# Screening crystals of two elements for a target band gap

Which of 14 crystals of two elements has a band gap of 3.15 eV (tolerance 0.30 eV)? Candidates are evaluated sequentially with HSEsol in VASP 6.6.1. Input structures were relaxed with PBE in a separate step. Prior values of mean atomic mass for every candidate are given in the table below.

| candidate | structure | mean atomic mass (u) |
|---|---|---|
| GeTe2 | rutile | 109 |
| PbF2 | fluorite | 82 |
| SiO2 | Fd-3m | 20 |
| HgTe | rock salt | 164 |
| TiO2 | rutile | 27 |
| CdTe | wurtzite | 120 |
| SiO2 | Pna2_1 | 20 |
| ZnS | wurtzite | 49 |
| HfO2 | P4_2/mnm | 70 |
| BaTe | rock salt | 132 |
| AlSb | rock salt | 74 |
| Si5Ge | P3m1 | 36 |
| SbAs | R3m | 98 |
| Si2Ge | I-4m2 | 43 |

Candidates are ordered using a trend found earlier for crystals of two elements, in which a higher mean atomic mass mostly goes with a smaller band gap. Starting with HgTe, the band gap is 0.00 eV. The value falls short of the target. GeTe2, whose mean atomic mass is lower at 109 u, is calculated next. It gives 0.00 eV. The result is too low. Next is a crystal with a lower mean atomic mass: ZnS, with 49 u. It gives 3.18 eV. As this result lies within tolerance of the target value, this crystal is the one sought.